### Identifying a crystal with a chosen shear modulus among crystals of space group I-42m

Among 11 crystals of space group I-42m, the aim is a shear modulus of 84 GPa (tolerance 3 GPa). Candidates are calculated one by one using PET-OMat-S in UPET 0.3.1.

Earlier calculations give the mean nearest-neighbour distance of each candidate:

```
candidate	mean nearest-neighbour distance (Å)
ZnGa2SnN4	2.006
CoCu2SiTe4	2.573
Zn2Al2Pd5Pt7	2.749
GaAgHg2Te4	2.751
Zn2AlCuSe4	2.443
Cr3P	2.292
TiCdCu2S4	2.339
AlCd2AgO4	1.974
Ca2GaAgSe4	2.589
GaAgHg2S4	2.420
GaAgHg2Se4	2.554
```

Prior data on crystals of space group I-42m link a larger mean nearest-neighbour distance with a lower shear modulus in most cases. This relation directs the search.

1. The search begins with CoCu2SiTe4. Its calculated shear modulus is 18 GPa.
2. The result falls short of the target. We turn to ZnGa2SnN4, whose mean nearest-neighbour distance is smaller at 2.006 Å, and obtain 84 GPa.

After two runs, this crystal is identified as the one sought.